The question was which of these 14 crystals that contain sulfur reaches a density of 3.12 g/cm³, give or take 0.10 g/cm³. I worked through them one by one with PET-OMAD-S in UPET. These are the candidates, each with its known mean atomic mass:

```json
[
  {"candidate": "Zn2HgSeS2 (Imm2)", "mean atomic mass (u)": 79.07},
  {"candidate": "Cd8Te6SeS (Cm)", "mean atomic mass (u)": 110.99},
  {"candidate": "AlGaCdS4 (I-4)", "mean atomic mass (u)": 48.19},
  {"candidate": "Zn3HgTeSe2S (Pm)", "mean atomic mass (u)": 89.29},
  {"candidate": "GaAg2BS4 (I-4)", "mean atomic mass (u)": 53.06},
  {"candidate": "Ba2SO (P4/mmm)", "mean atomic mass (u)": 80.68},
  {"candidate": "CsK5S6 (Amm2)", "mean atomic mass (u)": 43.40},
  {"candidate": "HfCu2HgSeS3 (Cm)", "mean atomic mass (u)": 85.17},
  {"candidate": "MgZn4Hg3S8 (R3m)", "mean atomic mass (u)": 71.50},
  {"candidate": "Na2Zn2S3 (P2_1/c)", "mean atomic mass (u)": 38.99},
  {"candidate": "Ge8Te7S (Pmmm)", "mean atomic mass (u)": 94.14},
  {"candidate": "MgHgS2 (R3m)", "mean atomic mass (u)": 72.25},
  {"candidate": "Ga4Tl4TeSe2S5 (Pm)", "mean atomic mass (u)": 96.39},
  {"candidate": "SnPb3S4 (Pmm2)", "mean atomic mass (u)": 108.57}
]
```

The choice was guided by earlier results on crystals that contain sulfur: those with a higher mean atomic mass mostly also have a higher density. First up was HfCu2HgSeS3, at 6.66 g/cm³. Too high. Next I took Na2Zn2S3, whose mean atomic mass is lower (38.99 u), and got 3.07 g/cm³. So this is the crystal I was looking for, and I stopped after two runs.